Target minimum direct gap in crystals of four elements

Which of 9 crystals of four elements has a minimum direct gap within 0.1 eV of 4.8 eV? Candidates are calculated one by one with PBE in the unnamed code. The mean nearest-neighbour distance of each candidate is known from earlier calculations and is listed below.

```
candidate	structure	mean nearest-neighbour distance (Å)
K4ZnBiAs	R3m	3.0506
NaHClF	R3m	1.6037
Ta2NbSbO10	Amm2	1.8831
AlGaInAs3	Imm2	2.5220
HgSnPb4Te6	P-3m1	3.2111
Li2MgNb2O7	I4/mmm	2.0286
AlIn2BN4	Cm	1.7969
LuYAl2O6	P4/mmm	2.0023
LuInCu2O4	P-3m1	1.9360
```

The candidates are crystals of four elements. For such crystals of four elements, earlier results link a larger mean nearest-neighbour distance with a smaller minimum direct gap in most cases. The choice relies on this link.

The first candidate is LuYAl2O6, with a minimum direct gap of 3.6 eV.

Below target. Next is NaHClF, chosen for its smaller mean nearest-neighbour distance (1.6037 Å), with the result 4.8 eV.

The value falls inside the tolerance. This is the crystal the search was for.